# Crystals of three elements and their lattice thermal conductivities at 300 K: finding the one we needed

Among 16 crystals of three elements, we looked for a crystal whose lattice thermal conductivity at 300 K came to 26.66 W/(m K), to within 2.00 W/(m K), running PBEsol in the unnamed code for one candidate at a time. From earlier calculations we already had the transverse speed of sound of each candidate, listed below.

| candidate | structure | transverse speed of sound (km/s) |
|---|---|---|
| GaIn3Sb4 | Pmm2 | 2.0 |
| Si3GeO8 | C2/m | 6.2 |
| Cd5Se4S | R3m | 1.7 |
| In7As6P | R3m | 2.2 |
| Zn3CdO4 | P-4m2 | 2.3 |
| Ga2SbAs | P3m1 | 2.5 |
| ScTaO4 | P2/c | 3.3 |
| Si3Ge3N8 | R-3m | 6.2 |
| ZnHgSe2 | Pmn2_1 | 1.7 |
| Ga7InSb8 | F-43m | 2.2 |
| Cd3Hg2Te5 | R3m | 1.5 |
| GaIn2Sb3 | I-4m2 | 2.0 |
| Hg4Te3Se | P-4m2 | 1.3 |
| Ga2In5P7 | R3m | 2.8 |
| Al2PN | Pmn2_1 | 4.3 |
| Hg6SeS5 | P3m1 | 1.4 |

Earlier work on crystals of three elements had shown that a higher transverse speed of sound mostly meant a higher lattice thermal conductivity at 300 K, so we chose accordingly. The search began with Ga7InSb8, at 16.78 W/(m K). Since the result was below the target, we moved to a higher transverse speed of sound and took ScTaO4 (3.3 km/s), which gave 8.43 W/(m K). For ScTaO4 the value went the wrong way, which showed that transverse speed of sound did not tell the whole story. The search continued. To bring the value up, the next pick had a higher transverse speed of sound. It was Si3Ge3N8, whose transverse speed of sound was 6.2 km/s, and the result was 47.37 W/(m K). Going by a straight line through the two latest results, we wanted a transverse speed of sound near 4.7 km/s. That pointed to Al2PN, with 4.3 km/s, which gave 28.65 W/(m K). That matched the target of 26.66 W/(m K), and the search ended after four runs.